**Searching among crystals that contain antimony for a target volume per atom**

Which of these 15 crystals that contain antimony has a volume per atom of 26.32 Å³, within 0.80 Å³? To answer that, the candidates were calculated one at a time with SevenNet-l3i5 in SevenNet 0.13.0.

The mean atomic mass of every candidate was known beforehand. Here it is:

| candidate | structure | mean atomic mass (u) |
|---|---|---|
| Sc2Ga2SbN5 | I-4m2 | 42 |
| La4BiSb | Cmmm | 148 |
| CaSbO3 | cubic perovskite | 42 |
| Cs3BiSbBr9 | P3m1 | 103 |
| AlGa4SbAs2P2 | Cm | 64 |
| SrBiSbO6 | P312 | 57 |
| Al3SbAs2 | Cm | 59 |
| Al3Ga2Sb2P3 | R3m | 56 |
| NaSb | P4/mmm | 72 |
| Ge3Sb4 | P31c | 101 |
| Li2SbAsO6 | R-3 | 31 |
| TaNb3In2Ge4Sb2 | I4mm | 102 |
| AlIn5Sb2As4 | Pmm2 | 95 |
| AlGa2InSb2As2 | Cm | 84 |
| Sr4Sb2O | I4/mmm | 87 |

For crystals that contain antimony, earlier results suggest a trend: the mean atomic mass and the volume per atom tend to rise together, so those with a higher mean atomic mass mostly have a larger volume per atom. This guides which one to pick.

The first candidate is SrBiSbO6, and its volume per atom comes out at 15.95 Å³.

This is less than the target, which points toward a higher mean atomic mass. AlIn5Sb2As4, with 95 u, gives 30.73 Å³.

Drawing a straight line through the last two points, the target should lie near a mean atomic mass of 84 u. The closest remaining candidate is AlGa2InSb2As2 at 84 u, which gives 28.20 Å³.

A linear estimate from the last two runs gives a mean atomic mass of roughly 76 u. The nearest crystal still available is NaSb (72 u), with a result of 26.43 Å³.

That is close enough to 26.32 Å³, so the search stops with this crystal.